I looked for the biaxial strain in the (110) plane at which the minimum direct gap of SrS (rock salt) comes to 2.889 eV, within 0.006 eV, using PBE in GPAW. The setup allows runs at 0, +1.2, +2.4 and +3.6 % and at no other settings.

The first setting is 0 %. The result is 3.011 eV.
With the first run at the limit of the range giving a value that was too high, every remaining setting lies on one side of it. Next in line was +2.4 %, which gave 2.936 eV.
The linear estimate from the last two runs is about +3.9 %. The closest setting available is +3.6 %, giving 2.890 eV.
That is within the tolerance of the target, so the search ends here.